For WMo (CsCl type), the biaxial strain in the (001) plane is sought at which the mean nearest-neighbour distance equals 2.766 Å to within 0.001 Å. The calculations employ SevenNet-0 and were run in SevenNet. The runs are restricted to -1, 0, +1 and +2 %, and no other settings are available.

The initial run was made at 0 % and produced 2.753 Å. It is established that stretching a crystal usually moves its atoms apart. Given that the value so far is too low, the next setting to examine is +2 %, and its result is 2.766 Å. The tolerance is met, and the search is accordingly closed.